# Search among crystals of 5 elements for a given density of states near the Fermi level

The question is which of 9 crystals of 5 elements reaches a density of states near the Fermi level of 0.47 states/eV per atom, with a tolerance of 0.01 states/eV per atom. Candidates are calculated individually with SCAN in VASP. Before the present calculations, each structure was relaxed with r2SCAN. The mean atomic mass is already known for every candidate and is listed below.

<table>
<tr><th>candidate</th><th>structure</th><th>mean atomic mass (u)</th></tr>
<tr><td>Y2Re4SiGeC2</td><td>Amm2</td><td>104.74</td></tr>
<tr><td>Al4NiCuRhRu</td><td>Pmm2</td><td>54.27</td></tr>
<tr><td>BaSrZrNbO6</td><td>F-43m</td><td>50.51</td></tr>
<tr><td>AlGaCu2Se2O2</td><td>C2</td><td>51.72</td></tr>
<tr><td>TiNbAl3IrRu4</td><td>Amm2</td><td>81.82</td></tr>
<tr><td>VW3MoC4N</td><td>Cm</td><td>76.05</td></tr>
<tr><td>BaSrHfNbO6</td><td>F-43m</td><td>59.23</td></tr>
<tr><td>ZrNbSnPbO6</td><td>Imm2</td><td>60.60</td></tr>
<tr><td>BaSrTiNbO6</td><td>F-43m</td><td>46.17</td></tr>
</table>

To steer the search, the trend from earlier results for crystals of 5 elements is used. Where the mean atomic mass is higher, the density of states near the Fermi level is mostly higher as well.

1. For the first candidate, Al4NiCuRhRu, the density of states near the Fermi level comes out as 0.42 states/eV per atom.
2. To bring the value up, ZrNbSnPbO6 is calculated next, with a higher mean atomic mass of 60.60 u. It yields 0.25 states/eV per atom.
3. The rule of thumb fails for ZrNbSnPbO6, whose result lies further from the target. The mean atomic mass is thus not decisive on its own, and further candidates are calculated. To bring the value up, TiNbAl3IrRu4 is calculated next, with a higher mean atomic mass of 81.82 u. It yields 0.32 states/eV per atom.
4. Below target. Next is Y2Re4SiGeC2, chosen for its higher mean atomic mass (104.74 u), with the result 0.47 states/eV per atom.

The result matches the target of 0.47 states/eV per atom within the tolerance, so this crystal is the one sought.